Here we want to know what pressure brings the mean nearest-neighbour distance of AlGe2SbTe5 (P3m1) to 2.8646 Å, within a tolerance of 0.0040 Å. Each step is a calculation with rVV10 using the unnamed code. For this question, the allowed settings are 0, 1.5, 3 and 6 GPa. A run at any other setting is not possible.

To begin, a run at 0 GPa yields 2.9471 Å. So far the value is too high. Since pressure usually brings the atoms closer together, the next setting should lie on the side this points to, so we try 3 GPa. It gives 2.9006 Å. A straight line through the last two runs reaches the target at about 5.3 GPa. The nearest available setting is 6 GPa, which gives 2.8649 Å. This result is close enough to the target of 2.8646 Å, and the search stops here after three runs.